### Which pressure gives WMo3Te8 (Pm) the wanted lattice parameter b

Here I determine the pressure at which WMo3Te8 (Pm) reaches a lattice parameter b of 3.430 Å, within 0.004 Å, by calculation with PBE+D3(BJ) in VASP. The settings available to me are 0, 2, 4 and 8 GPa, and nothing in between.

At 0 GPa I obtain 3.477 Å.

So far the value is too high. From physics, pressure usually shortens the lattice parameters. I therefore continue with 4 GPa, and the result is 3.430 Å. With this I have met the target of 3.430 Å after two runs.